**Adjustment of biaxial strain in the (0001) plane to obtain a prescribed density for AlBPN (P3m1)**

For AlBPN (P3m1), the biaxial strain in the (0001) plane is varied until the density comes within 0.01 g/cm³ of 3.04 g/cm³, with each setting calculated in CP2K at the PBE level. Calculations can be performed only at -3, -2, -1 and 0 %.

A first calculation at -2 % yields 3.06 g/cm³. The next setting is 0 %, since the value so far is too high and stretching a crystal usually lowers its density. The run with 0 % returns 2.96 g/cm³. The runs at -2 % and 0 % lie on either side of the target, so an intermediate setting of -1 % is used. This gives 3.01 g/cm³. The target of 3.04 g/cm³ is bracketed by the results for -2 % and -1 %, two adjacent settings, and no further setting can be tried. Since neither result is within the tolerance, the search is ended without a match. The closest result, 3.06 g/cm³, belongs to -2 %. Interpolating linearly gives about -1.6 % for the target.

A complete record of the runs is given in the following table, ordered as they were performed.

\begin{tabular}{lr}
\hline
strain (\%) & density (g/cm³) \\
\hline
-2 & 3.06 \\
0 & 2.96 \\
-1 & 3.01 \\
\hline
\end{tabular}